Setting the mean nearest-neighbour distance of HfSnSe2S2 (P3m1) by adjusting the biaxial strain in the (0001) plane

At what biaxial strain in the (0001) plane does HfSnSe2S2 (P3m1) reach a mean nearest-neighbour distance of 2.678 Å, to within 0.001 Å? Calculations with optB88-vdW in CP2K 2026.2 answer this. The set of possible runs is fixed: -1, 0, +1 and +2 %.

The search begins with a run at 0 %, giving 2.658 Å. The value so far is too low. Since stretching a crystal usually moves its atoms apart, the next run moves to +2 %, which gives 2.678 Å. That is close enough to the target of 2.678 Å, and the search stops after two runs.